This section looks for the pressure at which the elastic constant C44 of Ti3Al (P6_3/mmc) is 41.32 GPa, within 7.00 GPa. All runs use PET-OMAD-S in UPET. The accessible settings are limited to 0, 1.5, 3 and 4.5 GPa, and no intermediate values can be run.

The search starts at 0 GPa, which gives 11.24 GPa.

Because the opening run used the extreme setting and fell short of the target, the remaining options all lie on one side of it. Next in line is 3 GPa, with a result of 56.09 GPa.

A straight line through the last two runs reaches the target at about 2.0 GPa. The nearest available setting is 1.5 GPa, which gives 23.40 GPa.

Since 1.5 GPa and 3 GPa are adjacent settings whose results enclose the target of 41.32 GPa, no further setting can be tried, and neither result is within the tolerance. The closest value is 56.09 GPa, from 3 GPa. By linear interpolation, the target would be reached at about 2.3 GPa.